The aim of this part of the work was to locate the strain along [100] under uniaxial stress for which the volume per atom of CdSn5O6 (Cm) equals 17.274 Å³ within a tolerance of 0.020 Å³. The calculations were carried out with PBE+D3(BJ) in VASP. Since runs are possible only at -1.5, -0.75, 0, +0.75 and +1.5 %, the answer is restricted to these values.

Starting at +1.5 %, we obtain 17.541 Å³. It is known that stretching a crystal usually gives it more volume. As the current result was too high, this pointed to +0.75 % as the next setting, and the run there gave 17.451 Å³. A straight line through the last two results reaches the target at about -0.72 %. The nearest available setting is -0.75 %, which gives 17.266 Å³. The result is thus within the tolerance, and the search concluded after three runs in total.